The task is to pick from 11 single layers the one whose ionisation energy is 7.3 eV, to within 0.1 eV. Each candidate in turn is calculated with optB88-vdW, using SIESTA 5.4.2. Before these calculations, each structure was relaxed with PBEsol. Earlier calculations give the band gap of each candidate:

| candidate | band gap (eV) |
|---|---|
| CdGeCl6 | 2.603 |
| ZrHfSe2S2 | 0.499 |
| HfSnS4 | 0.227 |
| CdGeBr6 | 1.502 |
| PtSnS4 | 1.268 |
| CdGeBr4Cl2 | 1.767 |
| WMoTe4 | 1.168 |
| CdGeBr2Cl4 | 2.138 |
| ZrHfS4 | 1.067 |
| ZrHfSe4 | 0.498 |
| ZrSnS4 | 0.193 |

A guide for single layers: when the band gap is larger, the ionisation energy is mostly higher. Earlier results show this.

1. We start with WMoTe4, which gives 4.9 eV.
2. This lies below the target. We move to a larger band gap and pick CdGeBr2Cl4 (2.138 eV). It gives 7.4 eV.

That matches the target of 7.3 eV. The search ends here.